For Hf2SiN4 (spinel), I searched for the biaxial strain in the (111) plane that gives a density of 9.03 g/cm³ within 0.02 g/cm³, using PBEsol in VASP 6.6.1. The setting can only take the values 0, +1, +2 and +3 %.

A first run at +3 % yields 8.84 g/cm³. Current result: too low. Stretching a crystal usually lowers its density, so the correction points one way, and +2 % is the next run. It gives 8.96 g/cm³. The last two runs, joined by a straight line, reach the target at roughly +1.4 %. At +1 %, the nearest possible setting, the result is 9.07 g/cm³. Between +1 % and +2 % there is no other available setting, and the target, 9.03 g/cm³, lies between their results without either one being within the tolerance. +1 % comes closest with 9.07 g/cm³. Interpolating linearly gives roughly +1.4 % for the target.